Finding the thickness of a film with (001) faces at which KMnS2 (C2/c) has a desired maximum atomic spin moment

This study addressed the thickness of a film with (001) faces required for a maximum atomic spin moment of 3.40 μB in KMnS2 (C2/c), within 0.02 μB. The maximum atomic spin moment was calculated with PBE using VASP. Only the settings 4.9, 7.3, 9.7 and 12.2 Å were available for the calculations.

The first run, at 9.7 Å, gave 2.98 μB. The value so far was too low, so a second calculation was performed at 7.3 Å to determine the direction. This gave 3.00 μB. Since the last change was in the correct direction but too small, we continued to 4.9 Å and obtained 3.41 μB. The target of 3.40 μB was thus met within the tolerance, and no further runs were made.